Here the strain along [010] under uniaxial stress serves as the setting to be tuned. The goal is a volume per atom of 27.306 Å³ for In5As2P3 (Cm), within 0.020 Å³, as calculated with GFN1-xTB in tblite. Only the settings -2.4, -1.2, 0, +1.2 and +2.4 % are accessible in the calculations.

Starting at 0 %, the calculation returns 27.108 Å³. It is known that stretching a crystal usually gives it more volume. With the current value too low, this fixes the side on which the next setting lies. The run at +1.2 % gave 27.208 Å³. Following a straight line through the two latest results, the target should lie near +2.4 %. The run is made at +2.4 % and yields 27.300 Å³. This result lies within the tolerance, so the search ends here.